A crystal among crystals that contain gold with the target transverse speed of sound

Here is how I searched 12 crystals that contain gold for a transverse speed of sound of 1.84 km/s, to within 0.03 km/s. Each candidate was calculated separately with EAM in LAMMPS. I already had the mean nearest-neighbour distance of every candidate from previous calculations, listed below.

| candidate | structure | mean nearest-neighbour distance (Å) |
|---|---|---|
| Ni2Au | Immm | 2.5906 |
| Au3Pb | Cu3Au type | 3.0502 |
| AgAu4 | R-3m | 2.8655 |
| AgAuPd2 | C2/m | 2.7937 |
| TiAu7Pt | Imm2 | 2.8559 |
| NiAu7 | Fm-3m | 2.8470 |
| ZrAu7Pt | Imm2 | 2.8695 |
| Ag2Au2Pt | P2/m | 2.7950 |
| Ni3Au | R-3m | 2.5317 |
| TiAu3Pt5 | Imm2 | 2.7910 |
| AuPd4 | R-3m | 2.7540 |
| Cu6AuPt | Fm-3m | 2.5963 |

The choice was guided by earlier results on crystals that contain gold: those with a larger mean nearest-neighbour distance mostly have a lower transverse speed of sound. The first crystal I calculated was Ag2Au2Pt, which gave 1.49 km/s. Too low. Next I took Cu6AuPt, whose mean nearest-neighbour distance is smaller (2.5963 Å), and got 1.69 km/s. As the last result was too low, the search moved to a smaller mean nearest-neighbour distance and took Ni3Au (2.5317 Å), giving 1.83 km/s. So this one fits, and I did not need to look further.